Which of 10 crystals of space group I-4 that contain phosphorus has an effective hole mass of 0.43 mₑ, within 0.03 mₑ? You calculate the effective hole mass for one candidate at a time with PBEsol in Quantum ESPRESSO.

The following table shows, for each candidate, the minimum direct gap that earlier calculations report.

| candidate | minimum direct gap (eV) |
|---|---|
| Cd2SiSnP4 | 1.1 |
| InB4Sb4P | 1.1 |
| BPS4 | 2.3 |
| AlPS4 | 2.5 |
| AlGaIn2P4 | 1.4 |
| AlPSe4 | 1.5 |
| Ca2SiSnP4 | 1.7 |
| Al5AsP4 | 1.8 |
| AlPO4 | 5.8 |
| Al4GaP5 | 1.9 |

The choice follows a trend from earlier results for crystals of space group I-4 that contain phosphorus. Where the minimum direct gap is larger, the effective hole mass is mostly larger as well.

First you compute InB4Sb4P and get 0.24 mₑ.

That is too low, so the next candidate has a larger minimum direct gap: AlGaIn2P4, with 1.4 eV. It gives 0.22 mₑ.

The result for AlGaIn2P4 moves away from the target, against the rule of thumb, so the minimum direct gap is not all that counts. The search continues. To raise the value, you take Ca2SiSnP4, with a larger minimum direct gap (1.7 eV), and obtain 0.43 mₑ.

The value is close enough to 0.43 mₑ, so this crystal is the answer.